Finding the pressure at which Co2Ni6Si3Ge (P3m1) has a desired lattice parameter a

Using UPET 0.3.1 with PET-OMat-S, we searched for the pressure that brought the lattice parameter a of Co2Ni6Si3Ge (P3m1) to 3.8724 Å, within a tolerance of 0.0040 Å. Only the settings 0, 5, 10 and 15 GPa were available for the calculations.

The search began at 15 GPa, which gave 3.8480 Å. The value obtained so far was too low. Since pressure usually shortens the lattice parameters, the search moved to 10 GPa, which gave 3.8697 Å. The result was accordingly accepted as matching the target of 3.8724 Å, and the search was stopped.